Determination of the biaxial strain in the (100) plane that gave MgZn3O4 (Cm) the wanted strain normal to the plane

The objective was a strain normal to the plane of -1.7 % (tolerance 0.2 %) for MgZn3O4 (Cm), adjusted through the biaxial strain in the (100) plane. Runs were done in MACE with MACE-MPA-0. The calculations could be set up at -2.4, -1.2, +1.2 and +2.4 % and at no other settings.

Run one was done at -1.2 % and gave 1.1 %.

Because a crystal that is stretched in a plane usually gets thinner across it, and because the value so far was too high, the search continued with +2.4 %. This run gave -2.4 %.

A straight-line estimate through the last two results gave roughly +1.7 %. Rounded to the nearest available setting, +1.2 %, this yielded -1.2 %.

Between the neighbouring settings +1.2 % and +2.4 % the result crossed -1.7 %, but no available setting came within the tolerance. The best result was -1.2 %, from +1.2 %. A linear estimate placed the crossing near +1.7 %.